### The minimum direct gap of SrCeO3 (P3m1) as a function of biaxial strain in the (0001) plane

For SrCeO3 (P3m1), the minimum direct gap depends on the biaxial strain in the (0001) plane. We look for the setting that gives 4.434 eV, within 0.005 eV, using PBEsol0 in the unnamed code. These results rest on structures relaxed with PBE, which is another method than the one used here. Only a fixed set of settings can be run: -3, -2, -1 and 0 %.

We start at 0 %. The result is 4.319 eV.

The opening run, at one extreme of the settings, fell short of the target. Because of this, only settings on one side are left. We try -1 % next and obtain 4.379 eV.

Drawing a straight line through the last two results, we expect the target near -1.9 %. We run at -2 %, the closest setting available, and obtain 4.423 eV.

The last step went the right way but not far enough. The next run goes further, to -3 %, and gives 4.436 eV.

That is close enough to 4.434 eV, and we can stop here.

Between the runs, an interpolation places exactly 4.434 eV at about -2.85 %.